For Co3NiSi8 (Cmmm), we look for the pressure that gives a lattice parameter a of 7.62 Å within 0.01 Å, using MACE-MPA-0 calculations in MACE 0.3.16. We restrict the calculations to the settings 0, 5, 10 and 15 GPa, since the setup admits no others.

The first run, at 15 GPa, gives 7.46 Å. The current value is too low. Since pressure usually shortens the lattice parameters, the search moves to 10 GPa, which gives 7.51 Å. A straight line through the two latest runs points to about -1.0 GPa. The closest available setting, 0 GPa, returns 7.62 Å. At 0 GPa the value is 7.62 Å, close enough to 7.62 Å. The search takes three runs.